# Crystals of space group R-3: locating a crystal with a chosen mean nearest-neighbour distance

The goal is a mean nearest-neighbour distance of 2.58 Å, within 0.01 Å. We test 10 crystals of space group R-3 one by one, using r2SCAN in GPAW. We already know the mean atomic mass of all candidates. The table shows it.

| candidate | mean atomic mass (u) |
|---|---|
| TlSbO3 | 75 |
| MgSnB2O6 | 26 |
| KTaO3 | 54 |
| Ca3WO6 | 40 |
| AgSbO3 | 56 |
| NaTaO3 | 50 |
| Sr3WO6 | 54 |
| TlMo6Se8 | 94 |
| Mg3WO6 | 35 |
| Ba3WO6 | 69 |

Earlier results for crystals of space group R-3 show that a higher mean atomic mass mostly goes with a larger mean nearest-neighbour distance. This guides the choice.

The first candidate is Ba3WO6. Its mean nearest-neighbour distance comes out at 2.15 Å. Below the target, the search moves to a higher mean atomic mass and takes TlMo6Se8 (94 u). This gives 2.58 Å. This crystal matches the target of 2.58 Å. No further candidates are needed.